**Biaxial strain in the (001) plane needed for a given mean nearest-neighbour distance in Ti5TlS8 (C2/m)**

We look for the biaxial strain in the (001) plane that brings the mean nearest-neighbour distance of Ti5TlS8 (C2/m) to 2.469 Å, within 0.002 Å, using PBEsol calculations in VASP. The accessible settings are limited to -2.4, -1.2, 0, +1.2 and +2.4 %.

First run: +2.4 %, giving 2.475 Å. So far the value is too high, and stretching a crystal usually moves its atoms apart. Hence the next run uses 0 %. Result: 2.458 Å. Drawing a straight line through the last two results puts the target near +1.6 %. The run at +1.2 %, the nearest setting, gives 2.470 Å. That is within the tolerance. The search stops here, after three runs.